Selecting from crystals of three elements a crystal of given bulk modulus

The question is which of 11 crystals of three elements has a bulk modulus of 45.25 GPa, to within 8.00 GPa. The bulk modulus is calculated for one candidate at a time with UPET at the PET-MAD-S 1.6 level.

Previous calculations provide the mean nearest-neighbour distance for all of the candidates. These values are given below.

```
candidate          mean nearest-neighbour distance (Å)
Cu3AgBr4 (P-43m)                                 2.484
BaHgF4 (R-3m)                                    2.444
CuAg2Sn (P-6m2)                                  2.772
Ti3SeS2 (Cm)                                     2.480
NbIrRu2 (P4/mmm)                                 2.735
HfSiC2 (Pm)                                      1.949
HfWO4 (P2_1/c)                                   2.001
Ba2HfSe4 (I4/mmm)                                2.781
MgSnBi2 (R3m)                                    2.869
Mg5Cd3S8 (P-42m)                                 2.469
VAlN (P4/nmm)                                    1.982
```

Earlier results for crystals of three elements show that those with a larger mean nearest-neighbour distance mostly have a lower bulk modulus, and this guides the choice of candidate.

For CuAg2Sn, the first crystal calculated, the bulk modulus is 83.66 GPa. As the result exceeds the target, the next candidate should have a larger mean nearest-neighbour distance. MgSnBi2, with 2.869 Å, yields 29.00 GPa. A straight line through the last two results puts the target at a mean nearest-neighbour distance of about 2.840 Å. Of the remaining candidates, Ba2HfSe4 comes nearest (2.781 Å), and it gives 48.50 GPa. This is the crystal that was looked for, and no further candidates need be examined.